The objective was an electron affinity of 3.79 eV, within 0.08 eV, from one of 12 sheets that contain sulfur. Candidates were calculated one after another in VASP 6.6.1 with HSEsol. The crystal structures had been relaxed with PBE+D3(BJ) beforehand.

The table below records the band gap of each candidate, as obtained in earlier calculations.

| candidate | form | band gap (eV) |
|---|---|---|
| WS2 | turned 180°, S over W | 1.92 |
| SnS2 | turned 180°, S over Sn | 2.18 |
| ZrSnS4 | 2 layers | 0.92 |
| ScBiS3 | single layer | 2.78 |
| GaS | turned 180°, S over S | 2.93 |
| BiSbS3 | 2 layers | 1.34 |
| In2S3 | parallel, S over a deeper S | 1.53 |
| HfTiS4 | single layer | 1.09 |
| ZrHfS4 | 2 layers | 1.74 |
| Bi2S2O | 2 layers | 0.88 |
| ZrS2 | single layer | 1.85 |
| InS | 2 layers | 2.21 |

The choice was guided by earlier results for sheets that contain sulfur, among which a larger band gap mostly went with a smaller electron affinity.

1. SnS2 was calculated first. Its electron affinity came out at 5.17 eV.
2. With the result too high, the search moved to a larger band gap: GaS (2.93 eV), which gave 3.72 eV.

This crystal matched the requirement, and the search ended after two runs.